## Finding the share of Ti replaced by Zr for a set lattice parameter a in TiCu (Amm2)

The task is to find the share of Ti replaced by Zr that brings the lattice parameter a of TiCu (Amm2) to 4.326 Å, within 0.002 Å. Each run uses SevenNet-0 in SevenNet 0.13.0. Runs are possible at 0, 5.56, 8.33 and 16.67 % only.

At 8.33 %, the first calculation gives 4.334 Å. The value is too high, and a single run gives no direction, so the next run uses 0 %. It yields 4.312 Å. A straight line through the last two runs reaches the target at about 5.3 %. The nearest available setting is 5.56 %, and it gives 4.327 Å. This result is close enough to 4.326 Å, and the search ends after three runs.